The task was to find the biaxial strain in the (11-20) plane that brought the in-plane stress of SiGe (wurtzite) to 1.9 GPa, within 0.5 GPa. Each run was an LDA calculation done in SIESTA. We restricted ourselves to -2.4, -1.2, +1.2 and +2.4 %, because no calculations could be carried out at any other setting.

At −2.4 %, the first calculation gave −4.7 GPa. We were too low at this stage. Since more stretching needs more tensile stress, we moved to −1.2 %, on the side that should correct this. That run gave −2.4 GPa. We drew a straight line through the last two results. It crossed the target at about +1.0 %, so we ran the nearest available setting, +1.2 %, and got 2.2 GPa. Since this was close enough to the target of 1.9 GPa, no further runs were needed.